Band gap across crystals of three elements: a screening study

Which of the 13 crystals of three elements reaches a band gap of 3.292 eV, within 0.100 eV? To answer this, HSE03 calculations in VASP 6.6.1 are run for one candidate at a time. Structures used here come from an earlier relaxation with PBEsol. Each candidate's mean atomic mass, known beforehand, appears in the table below.

```
candidate         mean atomic mass (u)
PbAs2O6 (P-31m)                  50.34
Al3InO6 (R-3)                    29.18
PrSbTe (P4/nmm)                 130.09
Mg2SeS (P3m1)                    39.91
TaSbO5 (Pmma)                    54.67
CdHgS2 (R3m)                     94.28
TiSiC2 (P3m1)                    24.99
TaNbP2 (Pc)                      83.95
WMoO5 (Amm2)                     51.40
InAgO2 (R-3m)                    63.67
MgSc2S4 (spinel)                 34.64
Ti2N2O (Cmc2_1)                  27.95
ScAlN2 (C2/m)                    24.99
```

Among crystals of three elements, a higher mean atomic mass has mostly gone with a smaller band gap in earlier results. The choice of candidates follows this trend.

The first candidate is Al3InO6, with a band gap of 5.317 eV.

Since the result is above the target, the next candidate has a higher mean atomic mass. The choice is TaSbO5 (54.67 u), which gives 1.492 eV.

According to a straight line through the last two points, a mean atomic mass of about 42.67 u should meet the target. The closest remaining choice, Mg2SeS at 39.91 u, gives 3.675 eV.

The last two results, joined by a straight line, point to a mean atomic mass near 42.50 u. Next is PbAs2O6, whose mean atomic mass of 50.34 u is closest, and it gives 3.308 eV.

Thus the crystal being looked for is found after four runs.